Search for the biaxial strain in the (0001) plane that gives WMoSe4 (P-6m2) a target mean nearest-neighbour distance

The question is at which biaxial strain in the (0001) plane the mean nearest-neighbour distance of WMoSe4 (P-6m2) reaches 2.5253 Å, within 0.0010 Å. Calculations with PBE+D3(BJ) in VASP 6.6.1 answer it. Runs are possible only at the following settings: -1.2, 0, +1.2 and +2.4 %.

The first run is made at 0 %. It gives 2.5319 Å. The last result was too high. It follows from physics that stretching a crystal usually moves its atoms apart. The search accordingly proceeds to -1.2 %. The run gives 2.5248 Å. The target of 2.5253 Å is met within the tolerance. The search stops here.